Target: a mean nearest-neighbour distance of 2.5717 Å for HfTi3Si8 (C222), within 0.0020 Å. The biaxial strain in the (001) plane is varied in PET-MAD-S 1.6 runs with UPET. The only available settings are -1, 0, +1 and +2 %.

The first run, at 0 %, gives 2.5395 Å. Because stretching a crystal usually moves its atoms apart, a value that is too low points to +1 % as the next setting. It gives 2.5555 Å.

A straight line through the last two runs reaches the target at about +2.0 %. The nearest available setting, +2 %, gives 2.5711 Å. That meets the target: at +2 %, the result is 2.5711 Å, after three runs.